The question was at which biaxial strain in the (0001) plane the band gap of Al3Ga5Se8 (P3m1) would reach 1.51 eV, within 0.02 eV. Calculations with r2SCAN+D3(BJ) in GPAW were used to answer it. Only the settings -2, -1, 0, +1 and +2 % were open to calculation.

The first run, at 0 %, gave 1.36 eV. The value was too low. Since one run alone did not indicate the direction, a second one followed at -1 %, giving 1.44 eV. A linear estimate from the last two runs placed the target near -1.9 %. The run was made at the nearest available setting, -2 %, and gave 1.52 eV. It fell within the tolerance, so the search stopped at this point.

The entries in the table below follow the sequence in which the calculations were performed.

```json
[
  {"strain (%)": 0, "band gap (eV)": 1.36},
  {"strain (%)": -1, "band gap (eV)": 1.44},
  {"strain (%)": -2, "band gap (eV)": 1.52}
]
```